Adjusting biaxial strain in the (0001) plane to reach a chosen mean nearest-neighbour distance in ZrHf2S6 (R-3)

Question: at which biaxial strain in the (0001) plane does the mean nearest-neighbour distance of ZrHf2S6 (R-3) reach 2.5549 Å, within 0.0008 Å? Calculations with PBE+D3(BJ) in VASP are used to find out. Runs can be done only at 0, +0.75, +1.5 and +2.25 %.

At 0 % the result is 2.5379 Å. So far the value is too low. Known from physics: stretching a crystal usually moves its atoms apart. Next run uses +1.5 % and gives 2.5491 Å. On a linear estimate the target lies at about +2.28 %. The closest setting that can be run is +2.25 %: 2.5548 Å. Close enough to 2.5549 Å. Stopped after three runs.